## Which of the crystals that contain calcium has the Debye temperature we want

The question was which of 8 crystals that contain calcium comes to a Debye temperature of 499.8 K, within 10.0 K. I calculated the Debye temperature one candidate at a time with PBEsol in the unnamed code.

For every candidate the mean atomic mass was already available, as the table below shows.

```
candidate             mean atomic mass (u)
Ca6SiGeO2 (P4/mmm)                   37.32
CaMg2As2 (P-3m1)                     47.71
CaCuBi (P6_3mc)                     104.20
SrCaO2 (P-3m1)                       39.92
Ca3La3Pb2 (R-3m)                    118.92
CaIr2O6 (P-31m)                      57.83
Ca3ZnO4 (P4/mmm)                     31.20
Ba2SrCaAg4Bi4 (C2/m)                139.15
```

In earlier results for crystals that contain calcium, the ones with a higher mean atomic mass mostly have a lower Debye temperature, so I picked candidates with that in mind.

To begin with I took Ca3La3Pb2, which gave 206.2 K. Since the result was below the target, I moved to Ca6SiGeO2, with a lower mean atomic mass of 37.32 u, and got 504.3 K. This is therefore the crystal the search was meant to find, reached after two runs.